Target effective hole mass of HfTi3O8 (P2/m) and the biaxial strain in the (100) plane that yields it

Calculations with PBE+U in SIESTA 5.4.2 determine at which biaxial strain in the (100) plane the effective hole mass of HfTi3O8 (P2/m) comes to 2.396 mₑ within 0.050 mₑ. The geometries stem from an earlier relaxation at the LDA level. The available settings are limited to -1.5, -1, -0.5 and 0 %.

We start at 0 % and obtain 1.986 mₑ.
Since the first run starts from the edge of the range and gives too low a value, the search can only move one way. The run with -0.5 % follows and gives 2.037 mₑ.
We extend the step to -1.5 %, since the last change is in the right direction but insufficient. The result is 2.475 mₑ.
The target lies between the results at -1.5 % and -0.5 %, so we next run -1 %, which lies between them. It gives 2.249 mₑ.
No setting meets the tolerance. The target of 2.396 mₑ lies between the results for -1.5 % and -1 %, which are neighbouring settings, but neither result falls within the tolerance. The closer of the two is -1.5 %, with 2.475 mₑ. A linear interpolation between the two results reaches the target at about -1.33 %.